The task: find the thickness of a film with (010) faces at which Al2BAs3 (Imm2) has an ionisation energy of 5.066 eV, within 0.007 eV. We use HSE12 in VASP for each run. Before these calculations, the structures had been relaxed with HSE06. Pick from 5.7, 11.4, 17.1 and 22.8 Å. Those are the only settings we can run.

First run: at 11.4 Å, we get 5.200 eV. Too high. We do not yet know which way the setting should move. A second run at 5.7 Å gives 5.062 eV. The search ends here, after two runs, since this result meets the target within the tolerance.